At which strain along [010] under uniaxial stress does NiPt2RuGe4 (Pm) reach a density of 11.16 g/cm³, within 0.01 g/cm³? This is determined by calculations with PET-OMat-S in UPET 0.3.1. The data set contains runs at -4.5, -3, -1.5 and 0 % and at no other settings.

The first run, at 0 %, gives 11.09 g/cm³. −3 % is chosen next. The value so far is too low, and stretching a crystal usually lowers its density. The run with −3 % gives 11.17 g/cm³. The result matches 11.16 g/cm³ within the tolerance. The search ends after two runs.